**A target minimum direct gap among crystals of space group P3m1**

We search 11 crystals of space group P3m1 for a minimum direct gap of 0.613 eV, within 0.100 eV, calculating one candidate after another with PBE as implemented in FLEUR. Below we list the mean atomic mass, which is already available for all candidates.

```
candidate   mean atomic mass (u)
LiYTeSe                     75.6
Mg3TeSeS                    51.9
MgZn3Te2S2                  67.5
LaYO3                       55.2
Al2GaP3                     36.1
LuY2Ni3Sb3                  99.3
La2YScO6                    50.8
Cd3Te2Se                   111.9
SiSn                        73.4
Al4Sb3As                    68.5
LuScO3                      53.6
```

Earlier work on crystals of space group P3m1 suggests a helpful rule for them: where the mean atomic mass is higher, the minimum direct gap is mostly smaller. This guides the choice.

Starting with Al4Sb3As, the calculation gives 0.236 eV. Since the result is below the target, the next candidate should have a lower mean atomic mass. We pick MgZn3Te2S2 (67.5 u), which gives 0.504 eV. That is too low, so we turn to a crystal with a lower mean atomic mass: LaYO3, whose mean atomic mass is 55.2 u. It gives 4.436 eV. No untried candidate has a mean atomic mass between 55.2 u and 67.5 u, which is where the results so far and the search rule place the wanted crystal. The search therefore ends here without a hit, with MgZn3Te2S2 closest at 0.504 eV.